Using r2SCAN in VASP, I compute the mean nearest-neighbour distance of one candidate after another among 10 crystals that contain bismuth until one is at 2.0415 Å to within 0.0500 Å.

The table below gives the mean atomic mass of each candidate, which I already had.

<table>
<tr><th>candidate</th><th>structure</th><th>mean atomic mass (u)</th></tr>
<tr><td>GaBiN2</td><td>R-3m</td><td>76.7</td></tr>
<tr><td>BiSe</td><td>rock salt</td><td>144.0</td></tr>
<tr><td>CaTlBi</td><td>half-Heusler</td><td>151.1</td></tr>
<tr><td>Zn2SiSnBi4</td><td>I-4</td><td>139.2</td></tr>
<tr><td>Li2BiSbS4</td><td>P4/mmm</td><td>59.1</td></tr>
<tr><td>Ca2AlBiO6</td><td>Fm-3m</td><td>41.2</td></tr>
<tr><td>RbK2BiI6</td><td>Fm-3m</td><td>113.4</td></tr>
<tr><td>KPbBi</td><td>Imma</td><td>151.8</td></tr>
<tr><td>KHf2BiO6</td><td>Amm2</td><td>70.1</td></tr>
<tr><td>KBi2</td><td>cubic Laves</td><td>152.4</td></tr>
</table>

From what I have seen before for crystals that contain bismuth, the mean atomic mass and the mean nearest-neighbour distance tend to rise together. I pick candidates on that basis. I started with GaBiN2 and got 2.2836 Å. The result is above the target, so I picked Li2BiSbS4, with a lower mean atomic mass of 59.1 u. Result: 2.6754 Å. The result for Li2BiSbS4 moved away from the target, against the rule of thumb, so the mean atomic mass is not all that counts. To bring the value down I chose Ca2AlBiO6, whose mean atomic mass of 41.2 u is lower. Its result is 2.0718 Å. This is within tolerance, so the search ends here after three runs.